# Finding the thickness of a film with (001) faces that gives CsCl (rock salt) a chosen ionisation energy

The aim is to find the thickness of a film with (001) faces at which the ionisation energy of CsCl (rock salt) reaches 5.925 eV, within 0.008 eV. Calculations with LDA in PySCF 2.15.1 are used to answer this. All structures used here had first been relaxed with PBEsol. The choice is limited to 3.5, 6.9, 10.4 and 13.8 Å, because runs were possible only at these settings.

Starting at 6.9 Å gives a value of 5.890 eV.

The value is too low. Since a single run does not show the direction, a second run follows at 13.8 Å, giving 5.928 eV. This meets the target within the tolerance, which ended the search.